### Elastic constant C13 among crystals of space group P-3m1

This section looks for an elastic constant C13 of 24 GPa, to within 6 GPa, among 8 crystals of space group P-3m1. The elastic constant C13 of each candidate is computed separately with PET-OMAD-S in UPET.

Values of the mean nearest-neighbour distance for all candidates were available from earlier calculations and are collected below.

| candidate | mean nearest-neighbour distance (Å) |
|---|---|
| BaAl2C2 | 2.278 |
| LiAuSn2 | 2.735 |
| K2W3O9 | 2.049 |
| Ti2VC2N | 2.092 |
| Hf2VN3 | 2.165 |
| Sc2C | 2.257 |
| La2S3 | 2.855 |
| Mg3Sb2 | 2.872 |

Since earlier results for crystals of space group P-3m1 mostly pair a larger mean nearest-neighbour distance with a lower elastic constant C13, the candidates are chosen accordingly.

Starting with Hf2VN3, the result is 198 GPa. This lies above the target. With its larger mean nearest-neighbour distance of 2.872 Å, Mg3Sb2 is calculated next and gives 24 GPa. This crystal meets the target of 24 GPa within the tolerance, and the search stops.